Searching crystals that contain iron for a target net spin moment per atom

To find a crystal among 9 crystals that contain iron with a net spin moment per atom of 0.8 μB to within 0.1 μB, sequential r2SCAN+rVV10 calculations were carried out in the unnamed code. The following table lists the candidates together with their mean nearest-neighbour distance, taken from earlier calculations.

```
candidate	mean nearest-neighbour distance (Å)
FeCuC2O6 (R-3)	1.449
FeNi (CsCl type)	2.454
MnFeC2O6 (R-3)	1.459
MnFe3Ni2Pt2 (Pmmm)	2.560
ZrFe6Ge4 (R-3m)	2.509
FeNi3 (Cu3Au type)	2.476
InFeCo2 (Heusler)	2.562
FeH2O2 (P-3m1)	1.197
MnAl2FeF10 (C2/m)	1.817
```

Among crystals that contain iron, a larger mean nearest-neighbour distance had mostly gone with a larger net spin moment per atom in earlier results, and this was used to select the next candidate.

The search started with InFeCo2 and obtained 1.4 μB.

The value lay above the target, and the search moved to a smaller mean nearest-neighbour distance. The candidate MnFeC2O6, with a mean nearest-neighbour distance of 1.459 Å, gave 0.9 μB.

The search among crystals ended here, as this candidate matched the target within the tolerance.